## Picking from crystals that contain tantalum by minimum direct gap

The aim is a crystal with a minimum direct gap of 3.4 eV, within 0.1 eV, chosen from 12 crystals that contain tantalum. Candidates are calculated one by one with RPBE in GPAW. For the structures I relied on a prior relaxation with PBEsol, a separate method from the one behind these numbers.

The table below lists the mean atomic mass of each candidate, which is already known.

\begin{tabular}{lrr}
\hline
candidate & structure & mean atomic mass (u) \\
\hline
LiTaO3 & R3c & 47 \\
Sr2TaGaO6 & Fm-3m & 52 \\
TaNbO5 & Cm & 51 \\
YTaO4 & P-4m2 & 56 \\
KNaTaNbO6 & R3 & 43 \\
Li7TaO6 & R3 & 23 \\
MgTa2O6 & P-42\_1m & 54 \\
Ta2O5 & Cmmm & 63 \\
ScTaO4 & P-4m2 & 48 \\
TaO2F & P4/mmm & 58 \\
NaLiTaNbO6 & R3 & 40 \\
YTaO4 & P2/c & 56 \\
\hline
\end{tabular}

I rely on a pattern seen earlier for crystals that contain tantalum: those with a higher mean atomic mass mostly show a smaller minimum direct gap.

The first candidate is Sr2TaGaO6. It gives 4.1 eV. That is too high, so I turn to a crystal with a higher mean atomic mass: Ta2O5, at 63 u. It gives 2.9 eV. A straight line through the last two results puts the target at a mean atomic mass of about 58 u. Of the crystals left, TaO2F comes nearest, at 58 u, and it gives 2.6 eV. The result for TaO2F moved away from the target, against the rule of thumb, so the mean atomic mass is not all that matters. I carry on with the search. Since the value lies below the target, I choose a crystal with a lower mean atomic mass. This is MgTa2O6 (54 u), which gives 3.4 eV. This is close enough to the target of 3.4 eV, so I stop here with this crystal after four runs.